For Cs2TeSe2 (Cmc2_1), we search for the strain along [010] under uniaxial stress at which the effective hole mass equals 1.580 mₑ within 0.005 mₑ. All runs use PBE in VASP 6.6.1. Runs are possible at -0.8, 0, +0.8 and +1.6 %, and at no other setting.

A first run at 0 % returns 1.613 mₑ. The value is too high. A single run cannot show the direction, so a second run at -0.8 % follows and gives 1.651 mₑ. The last two runs, joined by a straight line, reach the target near +0.69 %. The run at +0.8 %, the nearest setting, returns 1.582 mₑ. We accept this result, since it falls within the tolerance around the target 1.580 mₑ. The search ends after three runs.